This entry records a search over pressure for CuAgCl2 (P3m1). The target is a band gap of 1.67 eV, within 0.01 eV, and each run is a GFN1-xTB calculation in tblite. The available runs cover 0, 2, 4 and 6 GPa and nothing in between.

The first run, at 0 GPa, gives 1.69 eV.
My first run used a setting at one end of the available range, and the value came out too high. That left only the settings on one side. I ran 4 GPa next, and it gave 1.60 eV.
The target lies between the results at 0 GPa and 4 GPa, so I run 2 GPa, between them. It gives 1.67 eV.
That is close enough, so no further runs were needed.